### Crystals that contain tungsten: search by formation energy

The goal is to find, among 11 crystals that contain tungsten, one with a formation energy of -0.62 eV/atom ± 0.03 eV/atom. Each candidate is calculated with PBE+D3(BJ) in VASP.

The table lists the volume per atom of each candidate, taken from earlier calculations.

| candidate | volume per atom (Å³) |
|---|---|
| PtWTe2Se2 (P3m1) | 22.40 |
| ReWSe2S2 (R3m) | 18.45 |
| W4Se7S (Pm) | 19.57 |
| W2Mo2Se5S3 (Pm) | 18.91 |
| W3MoSeS7 (P3m1) | 17.67 |
| WS2 (R3m) | 17.36 |
| NbWSeS3 (Pm) | 18.67 |
| TaWTe3Se (P3m1) | 23.82 |
| NbW3Te4Se2S2 (Pm) | 21.73 |
| ReWSe4 (P2_1/m) | 20.21 |
| WSeS (Imm2) | 18.67 |

For crystals that contain tungsten, earlier results link a larger volume per atom to a higher formation energy in most cases. This trend guides which candidate is tried next.

The search begins with NbW3Te4Se2S2, whose formation energy is -0.45 eV/atom.

Too high. The next candidate, ReWSe4, has a smaller volume per atom of 20.21 Å³ and gives -0.36 eV/atom.

This runs against the rule of thumb. The result for ReWSe4 lies further from the target, so the volume per atom does not tell the whole story. Since the value is too high, we choose NbWSeS3, whose volume per atom is smaller at 18.67 Å³. The result is -0.96 eV/atom.

Joining the last two results by a straight line gives a volume per atom of about 19.54 Å³. W4Se7S, with 19.57 Å³, is nearest among those left and yields -0.60 eV/atom.

It is the crystal that was looked for, found after four runs.